This workflow looks for the pressure that brings the lattice parameter a of Zr2Pb2N3F3 (Pmmm) to 4.07 Å, with a tolerance of 0.01 Å. The calculations use PET-OMat-S in UPET 0.3.1. The set of settings for which runs can be carried out is fixed to 0, 5, 10 and 15 GPa.

Starting at 10 GPa, the calculation returns 4.01 Å. The next setting follows from the fact that pressure usually shortens the lattice parameters. Since the value so far is too low, the run is made at 0 GPa, and the result is 4.15 Å. From the last two runs, a linear estimate puts the target at about 5.7 GPa. The run is made at 5 GPa, the nearest available setting, and gives 4.07 Å. The search is complete after three runs, because this value is within the tolerance.